The aim is to find which of 13 crystals of space group Pmm2 has a formation energy of -0.513 eV/atom, within 0.100 eV/atom. The formation energy is calculated with MACE-MPA-0 in MACE 0.3.16, one candidate at a time. Earlier calculations give the mean nearest-neighbour distance of each candidate, listed below.

```
candidate,mean nearest-neighbour distance (Å)
Hf3TiS8,2.44
ZrHf2NbO8,2.06
Sr2ZrPbO6,2.19
Ba2TiPbO6,2.17
AuSn2PO6,1.99
NaAgGeO3,1.93
BaZr2SnO6,2.19
MgCdSeS,2.54
YInSeO,2.50
Al4Ni2CuIr,2.50
Sc2GaAuGe2,2.67
Fe3Ni4Pd4Pt,2.60
ZrHf3,3.14
```

In crystals of space group Pmm2, earlier results link a larger mean nearest-neighbour distance mostly to a higher formation energy. This trend guides which candidate comes next.

1. The search begins with Al4Ni2CuIr, at -0.616 eV/atom.
2. Since the value falls short of the target, MgCdSeS follows, with a larger mean nearest-neighbour distance (2.54 Å) and a result of -0.979 eV/atom.
3. The rule of thumb fails for MgCdSeS, whose result moved away from the target. So the mean nearest-neighbour distance alone does not determine the outcome. The search continues. Since the value falls short of the target, Sc2GaAuGe2 follows, with a larger mean nearest-neighbour distance (2.67 Å) and a result of -0.548 eV/atom.

The result is within tolerance, and the search ends with this crystal after three runs.